So, for Mg4SiSnO8 (P3m1), we're looking for the strain along [0001] under uniaxial stress where the minimum direct gap comes out at 2.892 eV, within 0.006 eV. Each run is a PBEsol calculation in ABINIT 10.8.3. Our options for the calculation are 0, +0.5, +1 and +1.5 %. Any answer has to be one of these.

We start at 0 % and get 2.937 eV. Look at where we started: an end of the range, and the value was already too high. Only one direction is left, so we go to +0.5 %, which gives 2.909 eV.

A straight line through the last two runs hits the target at about +0.80 %. The nearest available setting is +1 %, and there we get 2.879 eV. Here the target, 2.892 eV, is bracketed by +0.5 % and +1 %, and there is nothing available in between. Neither result is close enough. +1 % comes nearest, at 2.879 eV. Interpolating linearly, the target would sit at roughly +0.78 %.

To keep track, the table below lists every run in the order we made them.

```
strain (%)  minimum direct gap (eV)
0                             2.937
0.5                           2.909
1                             2.879
```